This search looks for a crystal with a formation energy of −1.8600 eV/atom, within 0.0500 eV/atom, among 13 crystals with the cubic perovskite structure that contain sulfur. Each candidate is calculated separately with PBEsol as implemented in VASP. For each candidate, the mean nearest-neighbour distance from earlier calculations is given in the following table.

```
candidate  mean nearest-neighbour distance (Å)
YTiS3                                   2.4972
SrHfS3                                  2.6596
YCoS3                                   2.3848
LaAlS3                                  2.5023
VPbS3                                   2.4897
ScFeS3                                  2.3903
YMnS3                                   2.4473
YFeS3                                   2.4143
LaFeS3                                  2.4393
PrCrS3                                  2.4609
BaTiS3                                  2.5804
BaHfS3                                  2.6747
NdFeS3                                  2.4308
```

Within crystals with the cubic perovskite structure that contain sulfur, earlier results associate a larger mean nearest-neighbour distance mostly with a lower formation energy, which guides the choice.

The first calculation, for YTiS3, gives −1.3455 eV/atom.

The result is too high. The next candidate therefore has a larger mean nearest-neighbour distance: BaTiS3, at 2.5804 Å, which gives −1.6877 eV/atom.

As the result lies above the target, SrHfS3 is chosen next for its larger mean nearest-neighbour distance of 2.6596 Å. It yields −1.7260 eV/atom.

With the value too high, the next choice is BaHfS3, whose mean nearest-neighbour distance of 2.6747 Å is larger. The calculation gives −1.8787 eV/atom.

This meets the target within the tolerance, and the crystal sought is thus identified.